Among 11 crystals of four elements, the task is to find one with an elastic constant C12 of 20.6 GPa, within 5.0 GPa. The elastic constant C12 is calculated with MACE-MPA-0 in MACE, one candidate at a time. From earlier calculations, the volume per atom is already known for each candidate. The values are as follows.

<table>
<tr><th>candidate</th><th>structure</th><th>volume per atom (Å³)</th></tr>
<tr><td>RbLaPb2O6</td><td>P4/mmm</td><td>15.7</td></tr>
<tr><td>HfCuPbO4</td><td>I4mm</td><td>13.8</td></tr>
<tr><td>Ca2HfGeO6</td><td>Fm-3m</td><td>12.2</td></tr>
<tr><td>LaYRu6B4</td><td>P6/mmm</td><td>13.7</td></tr>
<tr><td>MnCdTeSe</td><td>I-4m2</td><td>31.3</td></tr>
<tr><td>MgZn4SnO6</td><td>P3m1</td><td>13.3</td></tr>
<tr><td>Ti2GaCuS6</td><td>R3</td><td>18.2</td></tr>
<tr><td>Cr3Ga2Fe3C2</td><td>P-4m2</td><td>11.2</td></tr>
<tr><td>AlGaIn2Sb4</td><td>P-4m2</td><td>32.8</td></tr>
<tr><td>AlGa5SbAs5</td><td>P3m1</td><td>24.6</td></tr>
<tr><td>TaAlNiAg</td><td>F-43m</td><td>15.2</td></tr>
</table>

The selection is guided by a trend seen in earlier results for crystals of four elements: a larger volume per atom mostly comes with a lower elastic constant C12. We start with AlGa5SbAs5, which gives 46.2 GPa. Since the value is too high, the next choice is MnCdTeSe, with a larger volume per atom of 31.3 Å³. The result is 23.5 GPa. That value is close enough to 20.6 GPa, so this crystal is the one sought, found after two runs.